# Finding the pressure at which H6C12S4N2Cl2O (P-1) reaches a target lattice parameter c

In this protocol the pressure is varied until the lattice parameter c of H6C12S4N2Cl2O (P-1), calculated with rVV10 in the unnamed code, matches 15.44 Å within 0.02 Å. The setup permits computations at 0, 1.5, 3 and 6 GPa, and no further settings are included in the series.

At 0 GPa, the starting point of the search, the result is 15.68 Å. As the current result is too high and pressure usually shortens the lattice parameters, the search continues on the side this indicates, with 1.5 GPa. That run gives 15.56 Å.

Fitting a straight line to the last two results suggests a setting of about 3.0 GPa. The run at 3 GPa, which is closest to this estimate, gives 15.44 Å. The result therefore agrees with the target of 15.44 Å within the tolerance, and no further runs are needed.